Finding which of the crystals of three elements reach a wanted transverse speed of sound

Among 12 crystals of three elements, a crystal with a transverse speed of sound of 1.94 km/s is sought, with a tolerance of 0.10 km/s. Each candidate is calculated in turn, using MACE-MPA-0 in MACE.

Earlier calculations give the mean nearest-neighbour distance of every candidate. These values are collected in the table below.

| candidate | structure | mean nearest-neighbour distance (Å) |
|---|---|---|
| GaInP2 | P4/mmm | 2.673 |
| ZrSn3S8 | R-3m | 2.596 |
| NaCdSi | P4/nmm | 2.892 |
| MnFe4Co3 | Cmm2 | 2.444 |
| CrFeB8 | P2/m | 1.781 |
| Zr2Hf3N5 | I4/mmm | 2.244 |
| HfSi5N8 | Pm | 1.755 |
| SrSn2Pb | P4/mmm | 3.489 |
| TiAl2Mo | Pmmm | 2.682 |
| Th2Au3Pd | P-6m2 | 2.923 |
| YSb5O12 | R-3m | 2.036 |
| NbVC | P3m1 | 2.094 |

Among crystals of three elements, a larger mean nearest-neighbour distance mostly goes with a lower transverse speed of sound, as earlier results show. The search uses this to choose the next candidate. The first candidate, Zr2Hf3N5, gives 3.40 km/s. Since the result is too high, TiAl2Mo is chosen next for its larger mean nearest-neighbour distance of 2.682 Å. It yields 3.10 km/s. Since the result lies above the target, a crystal with a larger mean nearest-neighbour distance is taken next: Th2Au3Pd, at 2.923 Å, which gives 1.08 km/s. A straight line through the last two points indicates a mean nearest-neighbour distance of about 2.820 Å, and NaCdSi, whose mean nearest-neighbour distance of 2.892 Å is the nearest among the rest, returns 1.95 km/s. With this result, the target of 1.94 km/s is met within the tolerance. The crystal sought has thus been found.